### Adjusting share of Hf replaced by Zr to reach a target lattice parameter c in Hf3VN4 (Cmmm)

To find the share of Hf replaced by Zr that gives Hf3VN4 (Cmmm) a lattice parameter c of 3.169 Å (within 0.002 Å), we ran a series of MACE-MPA-0 calculations in MACE 0.3.16. Only the settings 0, 33.3, 66.7 and 100 % can be used here, so any value in between has to be judged from these runs.

Run 1 is at 100 % and yields 3.201 Å. Starting from an extreme setting, the first result was too high. Settings on that side are exhausted by definition, so we move inward to 66.7 %. The result there is 3.198 Å. The direction was right, but the step was too short. The next run, further on at 33.3 %, gives 3.175 Å. Since the last step moved toward the target without reaching it, we go further, to 0 %, and obtain 3.170 Å. This falls inside the tolerance, so no further runs are needed. In total the search took four runs.

All of the runs discussed so far are summarised below, in the order in which they were performed.

| share replaced (%) | c (Å) |
|---|---|
| 100 | 3.201 |
| 66.7 | 3.198 |
| 33.3 | 3.175 |
| 0 | 3.170 |